**Finding the wanted mean nearest-neighbour distance among crystals of space group R-3m**

Which of 8 crystals of space group R-3m has a mean nearest-neighbour distance of 2.1195 Å, to within 0.0200 Å? I answer it with WC in Quantum ESPRESSO, one candidate after another. Each candidate's mean atomic mass, already known beforehand, is in the table below.

```
candidate  mean atomic mass (u)
NiPt                     126.89
CuPt                     129.31
CoPdO2                    49.34
CoAgO2                    49.70
RuMoN2                    56.26
CoPt                     127.01
CoO                       37.47
InAlN2                    42.45
```

The choice follows a trend from earlier results for crystals of space group R-3m: a higher mean atomic mass mostly comes with a larger mean nearest-neighbour distance.

First comes CoPt. Its mean nearest-neighbour distance is 2.6269 Å. The value is too high. Next is RuMoN2, with a lower mean atomic mass of 56.26 u, and it gives 2.1321 Å. This meets the target 2.1195 Å within the tolerance, and the search ends with this crystal.